**Search among films with (11-20) faces for a given minimum direct gap**

Among 8 films with (11-20) faces, a crystal with a minimum direct gap of 4.4 eV ± 0.1 eV is sought. Candidates are calculated one by one with vdW-DF-cx in SIESTA 5.4.2.

Table: mean nearest-neighbour distance of the candidates, from earlier calculations.

```
candidate,crystal structure,film,mean nearest-neighbour distance (Å)
GaInTe2(11-20),R-3m,4.3 Å,2.9029
LiCl(11-20),wurtzite,9.8 Å,2.3697
InCuO2(11-20),R3m,3.5 Å,1.9650
InGaZnO4(11-20),R3m,4.9 Å,1.9627
KCaCO3F(11-20),P-6m2,5.2 Å,1.7897
Al2CuAgO4(11-20),P-6m2,4.4 Å,1.8511
LiAgCl2(11-20),R3m,8.0 Å,2.4083
SrCd2SbP(11-20),P3m1,6.8 Å,2.7677
```

Among films with (11-20) faces, a larger mean nearest-neighbour distance mostly goes with a smaller minimum direct gap, according to earlier results. The choice of the next candidate follows this trend.

The search begins with InCuO2(11-20), for which the calculated minimum direct gap is 0.9 eV. Too low. Moving to a smaller mean nearest-neighbour distance, KCaCO3F(11-20) (1.7897 Å) is calculated next and gives 4.4 eV. With a deviation from 4.4 eV inside the tolerance, this crystal is the one sought.